# Search among silicon-doped crystals that contain nitrogen for a prescribed maximum gap near the Fermi level

Which of 12 silicon-doped crystals that contain nitrogen has a maximum gap near the Fermi level of 2.518 eV within 0.100 eV? To answer this, the maximum gap near the Fermi level was calculated candidate by candidate using r2SCAN in the unnamed code.

Values of the distance to the site's neighbours from earlier calculations are collected below for all candidates.

| candidate | crystal structure | defect | mean distance to neighbours (Å) |
|---|---|---|---|
| AlGa5N6 | Cm | Si-doped, cell of 48 atoms | 1.78 |
| YScInN3 | I4mm | Si-doped, cell of 30 atoms | 2.61 |
| Ba3ZnN2O | P4/mmm | Si-doped, cell of 28 atoms | 2.17 |
| AlGa2In3N6 | Cm | Si-doped, cell of 36 atoms | 1.80 |
| SrN6 | Fddd | Si-doped, cell of 42 atoms | 1.65 |
| BaHfN2 | P4/nmm | Si-doped, cell of 32 atoms | 2.54 |
| Y2CN2O2 | P6_3/mmc | Si-doped, cell of 42 atoms | 1.57 |
| Al2GaB2N5 | R3m | Si-doped, cell of 40 atoms | 1.73 |
| MgGa2GeN4 | I-4 | Si-doped, cell of 40 atoms | 1.77 |
| YSc5In2N8 | R3m | Si-doped, cell of 48 atoms | 2.59 |
| Al2Ga4P5N | C2 | Si-doped, cell of 36 atoms | 1.83 |
| ScAlN2 | Cm | Si-doped, cell of 36 atoms | 2.01 |

For silicon-doped crystals that contain nitrogen, earlier results indicate that the maximum gap near the Fermi level tends to be smaller when the distance to the site's neighbours is larger. This was used to select the next candidate.

Starting with Si-doped Ba3ZnN2O, the maximum gap near the Fermi level comes out as 0.637 eV. This is below the target, so a crystal with a smaller distance to the site's neighbours was chosen next: Si-doped Y2CN2O2, whose distance to the site's neighbours is 1.57 Å. It gives 2.418 eV. This crystal is the one sought, and the search ends after two runs.